At which biaxial strain in the (001) plane does the density of W3Mo3B2P2 (Amm2) reach 12.41 g/cm³, within 0.03 g/cm³? PBEsol calculations in VASP answer this. Calculations are limited to the settings -2, -1, 0, +1 and +2 %.

At 0 %, the first result is 12.12 g/cm³.

The current result is too low. Because stretching a crystal usually lowers its density, the step goes to −2 %. It gives 12.39 g/cm³.

The result is close enough to 12.41 g/cm³, and the search ends here.